We look for the strain along [0001] under uniaxial stress at which Li2SnN2 (P-3m1) has a minimum direct gap of 2.092 eV. A deviation of up to 0.005 eV is accepted. Each run is a TPSS calculation with VASP. Only the settings 0, +0.5, +1 and +1.5 % are available for runs.

Starting point: 0 %. This gives 2.159 eV. The opening run used one end of the settings. Its value is above what we want. Only the settings on one side can help now. With +1 %, the result is 2.090 eV. This value is close enough to the target of 2.092 eV. The search took two runs.